We have 10 crystals of space group P4/mmm, and we want to find one with a c-axis phonon-limited resistivity at 300 K of 11 μΩ cm, within 1 μΩ cm. The c-axis phonon-limited resistivity at 300 K is calculated with PBEsol in the unnamed plane-wave code, one candidate at a time.

Earlier calculations give us the Drude plasma energy of every candidate. These values are collected in the following table.

```
candidate  Drude plasma energy (eV)
Al3AuRu2                      5.181
AgIr2W                        7.149
Y3Zn2Ag                       3.176
IrW                           7.383
TaW3                          7.286
NiCu2Pt                       6.031
AlGaNi2                       7.183
In4NiCu                       7.441
TaWGe4                        4.062
Al2CuRh3                      4.946
```

When we choose among the candidates, a pattern from earlier results helps. In crystals of space group P4/mmm, those with a higher Drude plasma energy mostly have a lower c-axis phonon-limited resistivity at 300 K. The first candidate is Al3AuRu2. Its c-axis phonon-limited resistivity at 300 K comes out as 8 μΩ cm. Too low, so next comes Al2CuRh3 with a lower Drude plasma energy of 4.946 eV, giving 12 μΩ cm. This lies close enough to 11 μΩ cm, so the search ends with this crystal after two runs.